Memo: effective electron mass requirement and candidate selection among crystals of space group Cmc2_1

This memo reports a search among 8 crystals of space group Cmc2_1 for one with an effective electron mass of 0.69 mₑ, to within 0.02 mₑ. Candidates are calculated one after another with mBJ using VASP. The crystal structures had been relaxed with r2SCAN before these calculations. For each candidate, the minimum direct gap is already known from earlier calculations:

```
candidate	minimum direct gap (eV)
MgCd2Se3	2.500
MgZnCdO3	2.732
Ge3N2O3	2.880
Zn3Te2S	2.790
In3As2P	0.928
Na2GeO3	6.172
Li2SnO3	3.950
Ga3As2P	1.757
```

Earlier results for crystals of space group Cmc2_1 show that those with a larger minimum direct gap mostly have a larger effective electron mass. This guides the choice of candidates.

1. Run 1: Ga3As2P, with 0.19 mₑ.
2. Since the result falls short, Li2SnO3 is chosen for its larger minimum direct gap of 3.950 eV. Result: 0.65 mₑ.
3. Too low. Moving to a larger minimum direct gap, the next candidate is Na2GeO3 (6.172 eV), which gives 0.68 mₑ.

Target of 0.69 mₑ met. This crystal is the one the search was after.